### Searching among crystals of space group R3m for a given density

The aim is to identify, among 9 crystals of space group R3m, one with a density of 6.524 g/cm³ within 0.070 g/cm³, and to this end the candidates are calculated one at a time with PBE+D3(BJ) in GPAW 26.7.0. The mean atomic mass of each candidate is already known and is listed in the table below.

| candidate | mean atomic mass (u) |
|---|---|
| ZnCdAsBr | 83.15 |
| AsP | 52.95 |
| AlGaTeSe2 | 76.45 |
| GaSbTe2Se | 105.13 |
| Sb3AsSe3 | 96.73 |
| MoAsI | 99.26 |
| TaNb3S8 | 59.68 |
| Zn2TeSe | 84.33 |
| MgSiN2 | 20.10 |

Among crystals of space group R3m, a higher mean atomic mass has mostly gone together with a higher density in earlier results, which provides a guide for the search.

For the first candidate, Zn2TeSe, the result is 5.538 g/cm³. Because the value is below the target, GaSbTe2Se is tried next, since its mean atomic mass of 105.13 u is higher. It returns 6.492 g/cm³. This crystal thus meets the target of 6.524 g/cm³, which concludes the search.